The question is which of 14 crystals that contain magnesium has a cohesive energy of 4.9 eV/atom, within 0.1 eV/atom. The cohesive energy is calculated for one candidate at a time with r2SCAN in VASP. Each candidate's mean atomic mass is already available and appears in the table below.

| candidate | mean atomic mass (u) |
|---|---|
| MgBeC4 (Cmmm) | 13.56 |
| MgSe (rock salt) | 51.64 |
| MgAs2O6 (C2/m) | 30.02 |
| Mg2AsN3 (Cmc2_1) | 27.59 |
| Ca2MgO3 (P-3m1) | 25.41 |
| MgCdSeS (Pmm2) | 61.94 |
| MgSb2O6 (C2/m) | 40.42 |
| MgCN2 (R-3m) | 16.08 |
| Mg2SiGeN4 (I-4) | 25.67 |
| MgCdTe2 (P-3m1) | 97.98 |
| MgSe (NiAs type) | 51.64 |
| MgC2 (P4_2/mnm) | 16.11 |
| MgP2O6 (C2/m) | 20.25 |
| MgS (NiAs type) | 28.18 |

For crystals that contain magnesium, those whose mean atomic mass is higher have mostly had a cohesive energy that is lower, according to earlier results. That guides which candidate comes next.

I start with Mg2AsN3, which gives 4.1 eV/atom. Too low, so I pick MgBeC4, whose mean atomic mass is lower at 13.56 u. Its result is 5.4 eV/atom. A linear estimate from the last two results gives a mean atomic mass of about 18.96 u. The closest remaining candidate is MgP2O6 (20.25 u). Its result is 5.1 eV/atom. A straight line through the last two results puts the target at a mean atomic mass of about 24.71 u. Of those left, Ca2MgO3 comes nearest (25.41 u). It gives 5.5 eV/atom. The result for Ca2MgO3 goes against the guide, so mean atomic mass cannot be the only factor. The search continues from here. Since the value is too high, a higher mean atomic mass is needed. Mg2SiGeN4 has 25.67 u and gives 4.9 eV/atom. This is the crystal that was looked for, so the search ends here.